Target: a formation energy of −0.777 eV/atom, within 0.030 eV/atom, among 11 crystals that contain hafnium. Method: PET-MAD-S 1.6 in UPET, one candidate per run. The table below summarises the volume per atom for each candidate, taken from earlier calculations.

| candidate | volume per atom (Å³) |
|---|---|
| HfTiSn2S8 (C2/m) | 22.681 |
| ZrHfTi2Si2Ge2 (Pm) | 16.673 |
| Zr2Hf2AsC3 (R-3m) | 14.450 |
| HfTa2Si6 (C222) | 14.789 |
| Hf6Ta2Si2GeC (C2) | 17.016 |
| ZrHf2TaSi4 (Pmm2) | 17.340 |
| HfSi5N8 (I-4) | 10.452 |
| HfSi5N8 (Pm) | 11.396 |
| SrHfAs6 (Cm) | 22.622 |
| ZrHf9 (P-6m2) | 22.624 |
| Hf4WN5 (I4/mmm) | 11.325 |

Among crystals that contain hafnium, a larger volume per atom has mostly gone together with a higher formation energy in earlier results. The search uses this as a guide.

We start with ZrHf2TaSi4. Its formation energy comes out as −0.426 eV/atom.

The result lies above the target, which points to a smaller volume per atom. The next candidate is Zr2Hf2AsC3, with 14.450 Å³, and it gives −1.131 eV/atom.

A linear estimate from the last two results places the target near a volume per atom of 15.901 Å³. The closest remaining candidate is ZrHfTi2Si2Ge2, with 16.673 Å³, which yields −0.770 eV/atom.

This crystal is the one that was looked for, so the search ends here.